Among 11 crystals that contain oxygen, the aim is to find one whose band gap equals 0.44 eV to within 0.10 eV. Candidates are calculated one after another with PBE in VASP 6.6.1. The formation energy of the candidates, as obtained in earlier calculations, is summarised in the following table.

```
candidate           formation energy (eV/atom)
CaZrAl2O6 (R32)                          -3.06
SrCaZr2O6 (I-42m)                        -3.29
ZrGeO4 (P-4m2)                           -2.29
SiGe2SnO8 (C2)                           -1.83
FeNiO3 (R32)                             -1.03
GeFe2O4 (spinel)                         -1.27
Zn3CdO4 (Pm-3m)                          -1.13
AlGaSeO6 (P-42_1m)                       -1.52
Mg2Zn2SiGeO8 (Cm)                        -2.10
Cr2GeO4 (spinel)                         -1.63
TiSn3O8 (Immm)                           -1.97
```

Within crystals that contain oxygen, earlier results link a higher formation energy to a smaller value of band gap in most cases. The candidates are chosen accordingly.

The first candidate is SiGe2SnO8, with a band gap of 2.84 eV. The result lies above the target. The search therefore moves to FeNiO3, whose formation energy is higher at -1.03 eV/atom, and obtains 0.00 eV. From a linear estimate, the target corresponds to a formation energy of about -1.15 eV/atom. The search continues with Zn3CdO4, whose formation energy of -1.13 eV/atom is nearest, and obtains 0.00 eV. To raise the value, the next candidate is GeFe2O4, with a lower formation energy of -1.27 eV/atom. Its result is 0.00 eV. Because the result is too low, AlGaSeO6 is calculated next. Its formation energy of -1.52 eV/atom is lower, and it yields 0.53 eV. The crystal therefore meets the requirement, and no further candidate is examined.